# Finding the strain along [001] under uniaxial stress that gives Cd6TeSe3S2 (Pm) a chosen volume per atom

Using PBEsol in VASP 6.6.1, we look for the strain along [001] under uniaxial stress that brings the volume per atom of Cd6TeSe3S2 (Pm) to 27.96 Å³, within 0.02 Å³. The runs can only be made at the following settings: -1.6, -0.8, 0, +0.8 and +1.6 %.

The first run, at -0.8 %, gives 27.86 Å³.

To correct a value that is too low, we use the fact that stretching a crystal usually gives it more volume. This leads to 0 %, and the run gives 27.95 Å³. With this result close enough to 27.96 Å³, the search ends after two runs.